**Selection of a crystal with a target transverse speed of sound from crystals of four elements**

This section describes a search among 13 crystals of four elements for a transverse speed of sound of 3.1 km/s, with a tolerance of 0.1 km/s. Calculations are performed with PET-OMat-S in UPET, one candidate at a time.

Values of mean nearest-neighbour distance from earlier calculations are given for each candidate in the following table.

\begin{tabular}{lr}
\hline
candidate & mean nearest-neighbour distance (Å) \\
\hline
Ga2B2Sb3P (Fmm2) & 2.246 \\
MgZnCd2Se4 (Pm) & 2.565 \\
Hf2Ti2VN5 (I4mm) & 2.119 \\
La2AlFeO6 (R-3) & 2.032 \\
MgMnTeSe (Pmm2) & 2.624 \\
ZrInAuPd (P4mm) & 2.904 \\
TiAlBi2O6 (R3) & 2.017 \\
In4SbPN2 (Cm) & 2.326 \\
Y2Sc3In3N8 (Pmm2) & 2.307 \\
HfV2WSi4 (Pm) & 2.490 \\
Zr3Hf2MoN6 (Cm) & 2.240 \\
Ga4FeAgSe8 (C2) & 2.433 \\
NiCu2Ru3Mo2 (C222) & 2.614 \\
\hline
\end{tabular}

For crystals of four elements, it is known from earlier results that a larger mean nearest-neighbour distance is mostly accompanied by a lower transverse speed of sound. This trend is used to select the next candidate. The calculation of MgMnTeSe is carried out first and gives 1.8 km/s. This result is below the target, so a crystal with a smaller mean nearest-neighbour distance is taken next: Ga2B2Sb3P, whose mean nearest-neighbour distance is 2.246 Å. It gives 2.8 km/s. From the last two results, a linear estimate points to a mean nearest-neighbour distance of roughly 2.133 Å. Among those left, Hf2Ti2VN5 is closest with 2.119 Å. It returns 3.9 km/s. A linear estimate from the last two results places the target near a mean nearest-neighbour distance of 2.211 Å. The closest remaining candidate is Zr3Hf2MoN6, at 2.240 Å, which yields 3.8 km/s. The search was ended at this stage. According to the guiding rule and the values computed so far, a mean nearest-neighbour distance between 2.240 Å and 2.246 Å would be required. None of the untried candidates has a mean nearest-neighbour distance in that range. The closest value, 2.8 km/s, was obtained for Ga2B2Sb3P.